### Finding a crystal with a specified band gap among crystals of four elements

A band gap of 0.5 eV, with a tolerance of 0.1 eV, is to be found among 14 crystals of four elements. Each candidate is calculated separately with WC in GPAW 26.7.0. All structures were relaxed with HSE06 before these calculations were carried out.

The following table lists the mean atomic mass of the candidates, which is known beforehand.

```
candidate   structure  mean atomic mass (u)
Rb2Li2Br2O     I4/mmm                    52
YSc2Cu3O6        C2/m                    39
ZnCdSi2As4        I-4                    67
AlGa3Ag4S8         C2                    58
Zr2TiSiO8        Cmm2                    32
Ba2ZrTiO6        P4mm                    51
Cd2SiSnP4         I-4                    62
Y2ScCu3O6        C2/m                    42
Ca2SiSnP4         I-4                    44
Hf2SiGeO8        P2/c                    49
Y2CuAgO4        P-6m2                    52
Ba2AlGa3O8         P3                    46
GaBiTeO6         P312                    56
Cs2Rb2Br2O     I4/mmm                    88
```

Among crystals of four elements, band gap mostly falls as mean atomic mass rises according to earlier results. This trend was used to pick the next candidate.

For Hf2SiGeO8, taken as the first candidate, 4.9 eV is obtained. The value is too high. A candidate with a higher mean atomic mass, Cs2Rb2Br2O at 88 u, was calculated next and yields 0.6 eV. This crystal is thus the one that was sought, found after two runs.